This section determines the biaxial strain in the (0001) plane at which MgHgS2 (R3m) attains a mean nearest-neighbour distance of 2.475 Å, with a tolerance of 0.002 Å. All runs use r2SCAN in VASP 6.6.1. The settings open to calculation are -3, -1.5, 0, +1.5 and +3 %.

Starting at 0 %, we obtain 2.479 Å. The value so far is too high. It is known that stretching a crystal usually moves its atoms apart. The next setting is therefore -3 %, on the side this points to. It gives 2.457 Å. Since the target falls between the values at -3 % and 0 %, we try -1.5 %. The result is 2.469 Å. The search therefore finds no suitable setting. The target of 2.475 Å lies between the results of the adjacent settings -1.5 % and 0 %. Both lie outside the tolerance. The closer one is 0 %, which yields 2.479 Å. Interpolating linearly between the two gives about -0.6 %.